At which biaxial strain in the (001) plane does the Fermi velocity of SnSb (rock salt) reach 12.02 ×10⁵ m/s, within 0.04 ×10⁵ m/s? Calculations with PBEsol in Elk answer this. All crystal structures had been relaxed with r2SCAN before these calculations. The possible settings are 0, +1, +2 and +3 %, and no others.

A first calculation at 0 % yields 12.93 ×10⁵ m/s. Since the first run was already at an end of the range and came out too high, all remaining settings lie on one side. +2 % is next and gives 12.34 ×10⁵ m/s. A linear estimate from the last two runs puts the target at about +3.1 %, so we run the closest setting, +3 %, and get 12.04 ×10⁵ m/s. That is within tolerance, so no further run is needed. The search took three runs.